From 13 crystals that contain aluminium, a crystal with an effective electron mass of 0.081 mₑ, within 0.010 mₑ, was sought. Each candidate was calculated individually with PBE in Quantum ESPRESSO 7.5. For each candidate, the band gap was already available from earlier calculations and is listed here.

| candidate | structure | band gap (eV) |
|---|---|---|
| Sc3Al4InN8 | R-3m | 1.4 |
| AlInO3 | Cc | 2.3 |
| AlGaS3 | R3c | 1.4 |
| AlInO3 | I4/mcm | 0.8 |
| LuScAl2O6 | P-3m1 | 4.0 |
| Al5In2As5P2 | R3m | 0.7 |
| ScAl2InN4 | P3m1 | 1.6 |
| La2LuAlO6 | P4/mmm | 2.3 |
| AlGaSbP | I2_12_12_1 | 0.4 |
| Al3Ga4InO12 | R3 | 3.1 |
| Al5GaIn2O12 | P1 | 2.9 |
| Al2Ge2O7 | C2/c | 3.4 |
| Zn3AlGa2In3O12 | Cm | 1.3 |

For crystals that contain aluminium, previous results indicated that a larger band gap was mostly accompanied by a larger effective electron mass. This trend was used to choose the next candidate. Starting with ScAl2InN4, we obtained 0.277 mₑ. Since the value exceeded the target, the next candidate had a smaller band gap. This was Al5In2As5P2 (0.7 eV), which gave 0.082 mₑ. This crystal met the requirement, and the search ended after two runs.